For GaAs (wurtzite), the question is which thickness of a film with (10-10) faces gives a surface energy of 0.51 J/m² within 0.01 J/m². It is answered with r2SCAN calculations, run in GPAW 26.7.0. Only the settings 3.4, 6.9, 10.3 and 13.7 Å are available for runs.

A first run is made at 6.9 Å. It gives 0.60 J/m².

This is too high. With only one run, the direction is not yet known, so a second run is made at 10.3 Å. It gives 0.61 J/m².

The last step went the wrong way, so the next run is at 3.4 Å, on the other side. It gives 0.51 J/m².

The result lies within the tolerance, and the search stops here.